At what share of Pd replaced by Co does the mean nearest-neighbour distance of TiPdGe (P-62m) reach 2.4442 Å, within 0.0020 Å? We answer this with PBEsol calculations in VASP 6.6.1. We can carry out calculations at 0, 33.3, 66.7 and 100 %, and at no other settings.

A first calculation at 100 % yields 2.4379 Å. The opening run used the end setting and fell short. Only one side of the range is left to try, so the next run uses 66.7 %, giving 2.4440 Å. This is close enough to 2.4442 Å, and the search ends after two runs.